Tuning the volume per atom of W2MoSi6 (Fmmm) by strain along [010] under uniaxial stress

Using PBE in VASP, we search for the strain along [010] under uniaxial stress at which W2MoSi6 (Fmmm) has a volume per atom of 13.678 Å³, to within 0.010 Å³. Calculations are available only at -0.8, 0, +0.8 and +1.6 %.

Starting at +1.6 %, we obtain 13.790 Å³. The value so far is too high. Since stretching a crystal usually gives it more volume, the next run used 0 %, which gave 13.648 Å³. The target lies between the results at 0 % and +1.6 %, so the next run is at +0.8 %, which lies between them. It gives 13.719 Å³. The search ends unsuccessfully: 0 % and +0.8 % are neighbours whose results enclose 13.678 Å³, yet both miss the tolerance. Interpolating linearly gives about +0.34 %. Of the two, 0 % is closer, at 13.648 Å³.